The search here runs through 13 crystals of space group Pmm2, looking for a transverse speed of sound of 4.244 km/s within 0.090 km/s. Each candidate is calculated in turn with PBEsol, using the unnamed code. Already on hand for all candidates is the mean atomic mass, given below.

| candidate | mean atomic mass (u) |
|---|---|
| HfTi2VN4 | 47.6 |
| BaSrHfTiO6 | 54.7 |
| SrTi2PbO6 | 48.7 |
| NbVN2 | 43.0 |
| Ta2WMoC4 | 86.2 |
| TaWMo2As4 | 107.0 |
| AgIrW2 | 166.9 |
| Si7Sn | 39.4 |
| Nb3MoN4 | 53.8 |
| TiWSiC | 68.0 |
| SiSn | 73.4 |
| MgCdSeS | 61.9 |
| Si5Sn3 | 62.1 |

Earlier results for crystals of space group Pmm2 show that those with a higher mean atomic mass mostly have a lower transverse speed of sound, which helps guide the choice.

First up is MgCdSeS, with a result of 1.997 km/s.

Since the value is below the target, Si7Sn follows, its mean atomic mass of 39.4 u being lower. It returns 4.203 km/s.

That matches the target of 4.244 km/s, so this crystal is the one sought.